Matching a required density among crystals of three elements

Calculations with PET-OMat-S in UPET 0.3.1, made for one candidate at a time, are to find which of 13 crystals of three elements has a density of 8.1 g/cm³, within 0.4 g/cm³.

The following table gives the known mean atomic mass of every candidate.

```
candidate            mean atomic mass (u)
Pd2Pt4Si3 (Amm2)                      120
ZnGeH6 (Imma)                          18
SrZn2N2 (P-3m1)                        49
VMoC (P3m1)                            53
HoYN2 (P4/mmm)                         70
LaAlO3 (P-6m2)                         43
Ni4GeS8 (F-43m)                        43
Co3Ag3Sn2 (R-3m)                       92
Ta2WC3 (I4/mmm)                        97
InAlN2 (P-4m2)                         42
GaIn2P3 (Cmc2_1)                       65
SrHF (half-Heusler)                    36
MgSnSb2 (Ima2)                         97
```

Among crystals of three elements, a higher mean atomic mass has mostly gone together with a higher density in earlier results, and the choice of candidates follows this trend.

The first candidate is VMoC, whose density comes out as 7.5 g/cm³. To raise the value, a crystal with a higher mean atomic mass is needed. GaIn2P3, with 65 u, gives 4.4 g/cm³. Contrary to the rule of thumb, the result for GaIn2P3 moved away from the target. The mean atomic mass does not settle the matter, so further candidates follow. To raise the value, a crystal with a higher mean atomic mass is needed. Co3Ag3Sn2, with 92 u, gives 9.5 g/cm³. The value exceeds the target, so the search moves to a lower mean atomic mass, taking HoYN2 (70 u). Its result is 8.0 g/cm³. This crystal is therefore the one sought, and the search ends.